### Finding the strain along [1-100] under uniaxial stress that gives Sn4Se3S5 (R3m) a chosen band gap

Calculations with r2SCAN in GPAW are used to find the strain along [1-100] under uniaxial stress at which the band gap of Sn4Se3S5 (R3m) comes to 0.90 eV, within 0.01 eV. Runs are possible at -2.25, -1.5, -0.75 and 0 %, and not at any setting in between.

Starting at 0 %, the calculation gives 0.96 eV.

The search began at the edge of the available settings, where the result came out too high. This leaves one direction open, and the run with −0.75 % gives 0.92 eV.

Moving on in the same direction, the next run at −2.25 % gives 0.80 eV.

The target falls between the values at −2.25 % and −0.75 %. A run at −1.5 %, between the two, gives 0.86 eV.

Neither of the adjacent settings −1.5 % and −0.75 % gives a result within the tolerance, although the target of 0.90 eV lies between them. The nearer one is −0.75 %, with 0.92 eV. If the result varied linearly between them, the target would be reached at about −1.00 %.